The aim here is to find, among 11 crystals that contain tellurium, one with a minimum direct gap of 5.125 eV to within 0.070 eV. Each candidate gets its own PBE0@PBE calculation in GPAW 26.7.0, one after the other. For the geometry, we relied on structures relaxed earlier with PBE.

Here is the mean atomic mass of each candidate, which we already know:

| candidate | structure | mean atomic mass (u) |
|---|---|---|
| ZnPbTeSe | P3m1 | 119.79 |
| Mg2Zn2Te3Se | Pmm2 | 80.14 |
| MgZnHgTe3 | P3m1 | 112.18 |
| MgZn2CdTe4 | Cm | 97.23 |
| SrMgTeSe | R3m | 79.62 |
| Mg3ZnTe4 | P-43m | 81.09 |
| MgPbTeSe | P3m1 | 109.52 |
| Zn2TeSe | R3m | 84.33 |
| BeTe | zinc blende | 68.31 |
| Ge5Te3SeS | Cm | 85.70 |
| Cd3Te2Se | P3m1 | 111.90 |

Among crystals that contain tellurium, a higher mean atomic mass has mostly gone with a smaller minimum direct gap in earlier results, so that is our guide here. Starting with Ge5Te3SeS, we get a minimum direct gap of 1.491 eV. Too low. Going to a lower mean atomic mass, we tried SrMgTeSe (79.62 u) and got 3.188 eV. A linear estimate from the last two results points to a mean atomic mass near 72.68 u. The nearest remaining candidate is BeTe (68.31 u), which gives 5.152 eV. That matches the target of 5.125 eV, so this crystal is our answer and the search is done.